## Ti8CN3 (C222): determination of the share of Ti replaced by Cr required for a specified lattice parameter b

This memo sets out a search for the share of Ti replaced by Cr giving Ti8CN3 (C222) a lattice parameter b of 8.797 Å within 0.030 Å, using MACE-MPA-0 calculations in MACE 0.3.16. Runs are limited to 0, 12.5, 75 and 100 %, and no intermediate settings are available.

Starting at 75 %, the value obtained is 7.997 Å. Too low, and the direction is not yet known, so a second point was taken at 100 %, giving 7.743 Å. The last step went the wrong way, so the next run was at 12.5 %, on the other side. It gives 8.798 Å. This meets the target of 8.797 Å within tolerance. The search is complete after three runs. By interpolation between the runs, the value would be exactly 8.797 Å at roughly 12.6 %.